We want the mean nearest-neighbour distance of BaSn2AsP (P4mm) to come to 2.7323 Å, within 0.0060 Å, and ask which pressure achieves this. The answer comes from r2SCAN calculations in VASP. Only the settings 0, 1.5, 3 and 6 GPa are open to calculation, and no values in between can be tried.

The search opens with a run at 0 GPa, which gives 2.7944 Å. So far the value is too high. Physics gives a clear hint here: pressure usually brings the atoms closer together. Following that hint, we move to 1.5 GPa and obtain 2.7585 Å. A straight line through the last two runs reaches the target at about 2.6 GPa. The nearest setting available is 3 GPa, which gives 2.7285 Å. This meets the tolerance, and no further runs are needed.